The share of Mo replaced by W that gives Mo2Se3S (single layer) a chosen band gap

The target is a band gap of 1.68 eV for Mo2Se3S (single layer), within 0.04 eV. The setting to vary is share of Mo replaced by W. Each run uses GFN1-xTB in tblite 0.8.0. The settings at which a calculation may be performed are restricted to 0, 25, 50, 75 and 100 %.

The first result is 2.08 eV. It comes from the run at 100 %. An end setting was tried first, and the value was too high. The remaining settings all lie on one side of it. Next comes 75 %, which gives 1.88 eV. A straight line through the last two runs reaches the target at about 50 %. The nearest available setting is 50 %. It gives 1.67 eV. The value is close enough to the target. No further runs are needed.

All runs are collected in the table below. The order is the order of calculation.

| share replaced (%) | band gap (eV) |
|---|---|
| 100 | 2.08 |
| 75 | 1.88 |
| 50 | 1.67 |